For PbTiO3 (cubic perovskite), I want to know at which pressure the minimum direct gap equals 1.56 eV to within 0.01 eV. I run Elk 10.4.9 with PBE at a series of settings to find out. I can only run calculations at the following settings: 0, 4, 8 and 16 GPa.

At 0 GPa I get 1.65 eV. Since the first value, taken at one end of the available settings, was too high, the remaining candidates all lie on a single side. Next comes 4 GPa, and it gives 1.63 eV. A straight line through the last two runs reaches the target at about 18.0 GPa. The nearest available setting is 16 GPa, which gives 1.54 eV. Between 4 GPa and 16 GPa the value must pass the target, so I calculated at 8 GPa next and got 1.60 eV. No setting meets the tolerance. The target of 1.56 eV lies between the results for 8 GPa and 16 GPa, which are neighbours among the available settings, but neither result is close enough. The closer of the two is 16 GPa, at 1.54 eV. A straight line between the two results reaches the target at about 13.3 GPa.